Our target is a work function of 4.097 eV for YP (rock salt), with a tolerance of 0.020 eV. The quantity to vary is the thickness of a film with (001) faces. Calculations are done with PBE+SOC in GPAW. Before these calculations, all structures had been relaxed with PBEsol. The calculations are limited to the settings 5.6, 11.2, 16.8 and 22.4 Å.

We begin at 11.2 Å. The result is 3.960 eV. We are below the target. To find the direction, we make a second run at 22.4 Å. It yields 4.132 eV. The target lies between the results at 11.2 Å and 22.4 Å. So we try 16.8 Å, which lies between them. It gives 4.088 eV. This is within the tolerance. The search ends here.